Which of 11 crystals that contain zinc has a band gap of 0.97 eV, within 0.10 eV? We calculate the band gap for one candidate at a time, with G0W0@PBE in ABINIT 10.8.3. All structures had first been relaxed with a separate method, PBE.

For guidance we use the mean atomic mass, which is known for all candidates:

```
candidate          mean atomic mass (u)
MgZnTe2 (P-4m2)                    86.2
MgZnSeS (P3m1)                     50.2
CaZn2N2 (P-3m1)                    39.8
ZnCd2Se3 (P3m1)                    87.9
MgZnCdO3 (P3m1)                    41.7
ZnCd2TeSe2 (P3m1)                  96.0
ZnSn2SeS2 (P3m1)                   74.3
MgZnO2 (P4/mmm)                    30.4
ZnCdTe2 (P-4m2)                   108.2
MgZnO2 (P-4m2)                     30.4
MgZnS2 (P-4m2)                     38.5
```

In earlier results for crystals that contain zinc, the band gap mostly falls as the mean atomic mass rises, so a higher mean atomic mass points to a smaller band gap. This guides our choice.

The calculation for MgZnCdO3, the first candidate, gives 1.20 eV. This lies above the target. A crystal with a higher mean atomic mass comes next, namely MgZnSeS (50.2 u), and the result is 2.85 eV. This is a step in the wrong direction: MgZnSeS breaks the rule of thumb. More than mean atomic mass matters here, and we keep looking. To come down, we choose ZnCd2TeSe2, whose mean atomic mass is higher, at 96.0 u. Its result is 1.03 eV. This crystal meets the target within the tolerance, and the search ends after three runs.